# The refractive index of crystals of space group P2_1/c: selection of a crystal with the wanted value

Which of 11 crystals of space group P2_1/c has a refractive index of 1.590, within 0.030? Candidates are calculated one after another with PBEsol in the unnamed code.

For each candidate, the minimum direct gap from previous calculations is shown in the table below.

| candidate | minimum direct gap (eV) |
|---|---|
| ZrSiO4 | 2.74 |
| BaSnS2 | 1.71 |
| ZrO2 | 3.64 |
| ScTaPb2O6 | 2.56 |
| GeO2 | 3.08 |
| MgSc2GeO6 | 4.45 |
| SiGeO4 | 2.25 |
| CO2 | 6.28 |
| TiSiO4 | 1.49 |
| SiO2 | 5.66 |
| NbSbO4 | 2.09 |

Among crystals of space group P2_1/c, a larger minimum direct gap has mostly been found together with a lower refractive index in earlier calculations, and the search is guided accordingly. ZrSiO4 is calculated first, giving 2.183. Too high. A larger minimum direct gap is chosen next, that of SiO2 (5.66 eV), which yields 1.571. This matches 1.590 within the tolerance, so the search is concluded with this crystal.